We calculate the volume per atom of 11 crystals of two elements one after another, with optPBE-vdW in VASP, until one lands within 0.70 Å³ of 34.11 Å³. Already known for each candidate is the mean atomic mass, listed here:

```
candidate    structure  mean atomic mass (u)
PbSe         rock salt                   143
BaS          rock salt                    85
InPd         CsCl type                   111
PbTe         rock salt                   167
PbS          rock salt                   120
WC             WC type                    98
GaF        zinc blende                    44
LaTe         rock salt                   133
TaS2         CdI2 type                    82
InTe         rock salt                   121
FeI2         CdI2 type                   103
```

Earlier results for crystals of two elements show a trend: the mean atomic masses and volumes per atom mostly rise together. This trend steers the choice of the next candidate.

For InPd, the first candidate, the calculation gives 18.29 Å³. Since the value is too low, we choose PbTe, whose mean atomic mass is higher at 167 u. Its result is 35.94 Å³. Since the value is too high, we choose LaTe, whose mean atomic mass is lower at 133 u. Its result is 34.57 Å³. This crystal is the one the search looks for, and the search ends after three runs.